The question is at which pressure the band gap of CuH4C5SN3 (P2_1) reaches 1.160 eV, within 0.006 eV. We answer it with PBE+D3 calculations in Quantum ESPRESSO. Keep in mind that the geometries come from an earlier relaxation with r2SCAN+D3(BJ). For this question, the choice is limited to 0, 2, 4 and 6 GPa, since those are the only settings at which runs are possible.

Starting at 0 GPa, we obtain 1.247 eV. Starting from an extreme setting, the first result was too high. Settings on that side are exhausted by definition, so we move inward to 2 GPa. The result there is 1.195 eV. A linear estimate from the last two runs puts the target near 3.3 GPa. We run at 4 GPa, the closest available setting, and get 1.160 eV. That meets the target within the tolerance, which ends the search after three runs.